Among 10 crystals that contain oxygen, I searched for one with an effective electron mass of 1.515 mₑ, to within 0.050 mₑ, calculating candidates one by one with LDA in GPAW 26.7.0. Before these calculations I relaxed the structures with PBEsol.

For reference, here is the band gap of every candidate from earlier calculations.

\begin{tabular}{lrr}
\hline
candidate & structure & band gap (eV) \\
\hline
GeSnO4 & Pmn2\_1 & 0.9 \\
Li2PbO3 & Cmc2\_1 & 1.1 \\
SnO2 & C222\_1 & 2.1 \\
HfGeO4 & Cmmm & 1.5 \\
MgMoO4 & I4\_1/amd & 3.6 \\
SnSiO4 & C222\_1 & 2.9 \\
SnO2 & I4\_1/amd & 1.5 \\
Li2TaNbO6 & R3 & 3.4 \\
LiInO2 & R-3m & 2.3 \\
CsReO4 & I4\_1/amd & 4.1 \\
\hline
\end{tabular}

Earlier results for crystals that contain oxygen show that those with a larger band gap mostly have a larger effective electron mass. I use this to guide the choice. The first candidate is Li2TaNbO6, and its effective electron mass comes out as 1.202 mₑ. To bring the value up I go to a larger band gap: CsReO4 at 4.1 eV gives 2.131 mₑ. Going by a straight line through the last two results, the target lies near a band gap of 3.6 eV. The closest remaining candidate is MgMoO4, at 3.6 eV, which gives 1.501 mₑ. I stop at MgMoO4, which gives 1.501 mₑ, close enough to 1.515 mₑ. I needed three runs.